### Finding a crystal with a chosen elastic constant C33 among crystals of space group P3m1 that contain sulfur

The question is which of 12 crystals of space group P3m1 that contain sulfur has an elastic constant C33 of 104 GPa, within 2 GPa. The elastic constant C33 is calculated with PBE in VASP, one candidate at a time.

Previous calculations have already provided the mean nearest-neighbour distance of all candidates, as shown here:

| candidate | mean nearest-neighbour distance (Å) |
|---|---|
| Cd4TeSe2S | 2.67 |
| Mg4Te2SeS | 2.62 |
| Be2Hg2SeS3 | 2.29 |
| ZnCdSeS | 2.49 |
| Hg4TeSe2S | 2.69 |
| ZnCd2SeS2 | 2.51 |
| Cd3TeSeS | 2.66 |
| MgHgS2 | 2.51 |
| Mg3HgS4 | 2.48 |
| Zn4TeSe2S | 2.46 |
| MgZn2Hg3S6 | 2.45 |
| Mg3Cd3Se5S | 2.59 |

A rule of thumb from earlier work on crystals of space group P3m1 that contain sulfur: where the mean nearest-neighbour distance is larger, the elastic constant C33 is mostly lower. This guides the choice here.

I started with Cd3TeSeS, which gives 72 GPa. To bring the value up, the next candidate needs a smaller mean nearest-neighbour distance. That is ZnCd2SeS2, with 2.51 Å, which gives 99 GPa. A straight line through the last two results puts the target at a mean nearest-neighbour distance of about 2.48 Å. Of the remaining candidates, Mg3HgS4 comes nearest (2.48 Å), and it gives 82 GPa. The result for Mg3HgS4 moved away from the target. The mean nearest-neighbour distance is a guide here, not the whole story. To bring the value up, the next candidate needs a smaller mean nearest-neighbour distance. That is Be2Hg2SeS3, with 2.29 Å, which gives 149 GPa. Drawing a straight line through the last two points, the target sits near a mean nearest-neighbour distance of 2.42 Å. The closest remaining crystal is MgZn2Hg3S6, at 2.45 Å, which gives 103 GPa. So this crystal is the one, found after five runs.